The task: find, among 11 crystals that contain silicon, a crystal whose minimum direct gap is 5.2 eV within 0.2 eV. We run LAK in VASP, one candidate at a time. We used structures already relaxed with r2SCAN and did not relax them again.

This table gives the known mean atomic mass for every candidate.

| candidate | structure | mean atomic mass (u) |
|---|---|---|
| SnSiO4 | Cc | 35.13 |
| MgSiAsP | I2_12_12_1 | 39.57 |
| Si3Sn3N8 | Pm | 39.46 |
| Si3GeO8 | P-4m2 | 23.74 |
| Si4GeSn | Cm | 50.61 |
| LiGaSiO4 | C2/m | 24.11 |
| HfSiO4 | P4/mmm | 45.10 |
| TiSiGe2O8 | Cmmm | 29.10 |
| BSi2As | I-42d | 35.48 |
| ZrSiO4 | P-4m2 | 30.55 |
| Si3Ge2PbC2 | Pm | 57.59 |

We can use what is known for crystals that contain silicon. In earlier results, those with a higher mean atomic mass mostly had a smaller minimum direct gap, so that is how we pick. First up is Si4GeSn, which gives 0.4 eV. That is too low, so the next pick has a lower mean atomic mass: Si3GeO8, at 23.74 u. It gives 5.3 eV. This is the crystal we were after, found after two runs.